We searched for the share of S replaced by Te that brings the Debye temperature of CaS (rock salt) to 282.23 K within 10.00 K, calculating each setting with PBEsol in Quantum ESPRESSO. Calculations are available only at 0, 25, 50 and 100 %, so the answer is limited to these settings.

We started at 100 %, which gives 251.20 K. With the first run at an extreme setting giving too low a value, there was only one way to go, and 25 % was run next, giving 377.26 K. Since the results at 25 % and 100 % bracket the target, the next run was at 50 %, in between. It gives 320.46 K. Between the neighbouring settings 50 % and 100 % the result crosses the target of 282.23 K, but neither lies within the tolerance, so no available setting fits. Of the two, 100 % comes closest with 251.20 K, and a linear estimate puts the target at about 78 %.

Taken together, the runs described above are shown in the table below in the sequence in which they were done.

| share replaced (%) | elastic Debye temperature (K) |
|---|---|
| 100 | 251.20 |
| 25 | 377.26 |
| 50 | 320.46 |